The task is to find the biaxial strain in the (110) plane that brings the in-plane stress of InP (zinc blende) to −0.47 GPa, within 0.08 GPa. Each run is a calculation with CHGNet 0.3.0 in the chgnet package. The calculations are limited to the settings -2, -1, +1 and +2 %.

The first run is at +2 %. It gives 1.01 GPa. We have a value that is too high. It is known that more stretching needs more tensile stress. That points the search toward −1 %. With −1 % we obtain −0.28 GPa. We are closer, but still short of the target. We push on to −2 % and get −0.50 GPa. The tolerance is met. The search took three runs. Interpolation between the calculated points gives about −1.86 % for exactly −0.47 GPa.